The question is at which strain along [001] under uniaxial stress the uniaxial stress of LiZnPO4 (I-4) reaches -0.422 GPa, within 0.080 GPa. We answer it with PBEsol calculations in Quantum ESPRESSO. The settings we can actually compute are -2, -1, +1 and +2 %, and no others.

Run one, at -2 %: -0.781 GPa. So far the result is too low. The physics helps here: more stretching needs more tensile stress. Following that, we run -1 % and obtain -0.368 GPa. That is within the tolerance, so the search stops here.